### Finding the biaxial strain in the (0001) plane that gives TaWSe4 (P-6m2) a chosen density

Using PBE+D3(BJ) in GPAW, we search for the biaxial strain in the (0001) plane at which the density of TaWSe4 (P-6m2) equals 9.10 g/cm³, give or take 0.01 g/cm³. Calculations are available only at 0, +0.5, +1 and +1.5 %, so the answer has to be one of these settings.

A first calculation at 0 % yields 9.22 g/cm³. The value so far is too high. Since stretching a crystal usually lowers its density, the next setting to try is +1 %, which gives 9.10 g/cm³. The result is therefore acceptable and no further runs are needed.